### Finding the strain along [001] under uniaxial stress that gives FeS2 (Pnnm) its target lattice thermal conductivity at 300 K

We want the strain along [001] under uniaxial stress at which the lattice thermal conductivity at 300 K of FeS2 (Pnnm) comes to 60.64 W/(m K), give or take 1.00 W/(m K), and we are finding it with PBEsol in VASP. Runs are only possible at -1.5, 0, +1.5 and +3 %.

We started at 0 % and got 65.85 W/(m K). That is too high, and one run doesn't tell us which way to go, so we tried +1.5 % next. It gives 62.68 W/(m K). From the last two points, a straight line hits the target at roughly +2.5 %. The closest setting on offer is +3 %, with a result of 57.88 W/(m K). Settings +1.5 % and +3 % are neighbours, and the target of 60.64 W/(m K) lies between their results, but neither result is within the tolerance. The closest is +1.5 %, with 62.68 W/(m K). A straight line between the two results reaches 60.64 W/(m K) at about +2.1 %.